For Zr2TaNbN4 (P-6m2), we seek the biaxial strain in the (11-20) plane giving a density of 9.452 g/cm³, with a tolerance of 0.010 g/cm³, from PBE calculations carried out in VASP. Calculations are available only at -0.75, 0, +0.75 and +1.5 %.

The first run, at 0 %, gives 9.357 g/cm³.

It is known that stretching a crystal usually lowers its density. As the result was too low, the search moved to -0.75 % and obtained 9.452 g/cm³.

The target of 9.452 g/cm³ is thus met within the tolerance, and the search stops here.